**Crystals of space group Pm that contain tellurium: search by minimum direct gap**

Which of 12 crystals of space group Pm that contain tellurium has a minimum direct gap of 1.55 eV, within 0.05 eV? We calculate the minimum direct gap one candidate at a time with r2SCAN in VASP 6.6.1. The table below lists the formation energy of each candidate from earlier calculations.

| candidate | formation energy (eV/atom) |
|---|---|
| Cd3HgTe3S | −0.471 |
| Pb4Te2SeS | −0.519 |
| Mg3Zn2Cd3Te8 | −0.735 |
| Cd4TeSe2S | −0.693 |
| Zn6TeSe3S2 | −0.814 |
| ZnCd4HgTe6 | −0.493 |
| Mg6TeSe3S2 | −1.436 |
| ZnCd2HgTe4 | −0.453 |
| Pb2TeSe | −0.584 |
| Ge4Te3Se | −0.061 |
| Cd4TeSeS2 | −0.695 |
| Mg2BeCd2HgTe6 | −0.613 |

The choice of candidates follows earlier results for crystals of space group Pm that contain tellurium, in which those with a higher formation energy mostly show a smaller minimum direct gap.

For Ge4Te3Se, the first candidate, we get 0.49 eV. The result is too low. Next comes Mg2BeCd2HgTe6, whose formation energy is lower at −0.613 eV/atom, and it yields 1.54 eV. So this crystal is the one we look for, found after two runs.